### Pressure needed for a given Drude plasma energy in Cu (fcc)

Which pressure gives Cu (fcc) a Drude plasma energy of 9.128 eV, to within 0.020 eV? PBE runs in VASP 6.6.1 settle this. Only the settings 0, 4, 8, 12 and 16 GPa are available for runs.

A first run at 0 GPa yields 8.935 eV. An extreme setting was tried first, and its value is too low. The search therefore moves to the remaining side, starting with 8 GPa, which yields 9.135 eV. This lies within the tolerance of the target, so no further run is needed. Total: two runs. Interpolation between the runs puts exactly 9.128 eV at about 7.72 GPa.